Here we look for a biaxial strain in the (001) plane that brings the volume per atom of Mg2ZnCdTe4 (Cm) to 32.71 Å³. The tolerance is 0.07 Å³. The runs use r2SCAN in GPAW 26.7.0. Only a fixed set of settings can be run: -1.5, 0, +1.5 and +3 %.

At +1.5 %, the first run gives 33.14 Å³. The last value was too high. Since stretching a crystal usually gives it more volume, the right move is toward -1.5 %. The result there is 32.20 Å³.

From the last two runs, a linear estimate puts the target at about +0.1 %. We take 0 %, the closest available. It gives 32.68 Å³. The search ends here, after three runs, since this result meets the target within the tolerance.